## Exercise: screening crystals of four elements by longitudinal speed of sound

The task is to find, among 13 crystals of four elements, one whose longitudinal speed of sound is 7.430 km/s to within 0.200 km/s. Each candidate is calculated in turn with r2SCAN in VASP. For each candidate, the mean nearest-neighbour distance is available from earlier calculations, as listed here.

```
candidate,structure,mean nearest-neighbour distance (Å)
Al3GaAs3P,R3m,2.4218
YSc2AlN4,P2/m,2.2239
Sr2LuFeO6,Fm-3m,2.0735
Si2GeSnO8,Cmmm,1.8197
Al3GaSb2As2,Pm,2.5262
YScInN3,P3m1,2.3227
Ba2ZrTiO6,Fm-3m,2.1834
Ba2TiPbO6,Fm-3m,2.1830
Al3CuAs2Te2,P-4m2,2.5064
AlGaAsP,I2_12_12_1,2.3894
GaInAg2Te4,I-4,2.7039
InBSbN,P3m1,1.9009
Ge3TeSeS,P3m1,2.6536
```

Since earlier results for crystals of four elements show the longitudinal speed of sound mostly falling as the mean nearest-neighbour distance rises, we choose candidates with this in mind.

Starting with Al3GaAs3P, we find a longitudinal speed of sound of 6.111 km/s. The value falls short, which points to a crystal with a smaller mean nearest-neighbour distance. For YSc2AlN4 (mean nearest-neighbour distance 2.2239 Å) the calculation yields 9.062 km/s. The linear estimate from the last two results is a mean nearest-neighbour distance of about 2.3333 Å. We take YScInN3, whose mean nearest-neighbour distance of 2.3227 Å is nearest, and obtain 7.308 km/s. We have found the crystal we were looking for, which ends the search.